Which of 10 crystals of three elements has a minimum direct gap of 3.54 eV, within 0.20 eV? Each candidate is calculated in turn. The calculations use TASK in GPAW 26.7.0. The geometries were not relaxed in these runs. They had been relaxed with HSE06 before. The mean atomic mass needs no calculation here. The known values are listed below.

| candidate | structure | mean atomic mass (u) |
|---|---|---|
| ZnSnAs2 | I-42d | 83 |
| CuScO2 | R-3m | 35 |
| Mg5TeSe4 | I4/m | 57 |
| GaCuTe2 | I-42d | 97 |
| CuBiS2 | I-42d | 84 |
| CaSiO3 | cubic perovskite | 23 |
| Ge2Bi2Te5 | Cm | 133 |
| GaAuS2 | I-42d | 83 |
| CaZrO3 | I4/mcm | 36 |
| NbBiO4 | P2/c | 61 |

Earlier results for crystals of three elements show a trend. Those with a higher mean atomic mass mostly have a smaller minimum direct gap. This guides the choice. The rule applies only to crystals of three elements. The opening candidate is GaAuS2, with a result of 0.95 eV. The result is below the target. So a crystal with a lower mean atomic mass comes next: CaZrO3, at 36 u. It yields 5.03 eV. The last two results suggest, on a straight line, a mean atomic mass of about 53 u. The nearest candidate still open is Mg5TeSe4 (57 u). Its result is 3.85 eV. A straight line through the last two results puts the target at a mean atomic mass of about 63 u. Of the remaining candidates, NbBiO4 comes nearest, at 61 u. It gives 2.94 eV. No crystal was found. By the guiding rule, the mean atomic mass should lie between 57 u and 61 u. None of the remaining candidates has a mean atomic mass in that window. The nearest value was 3.85 eV, for Mg5TeSe4. The target was 3.54 eV.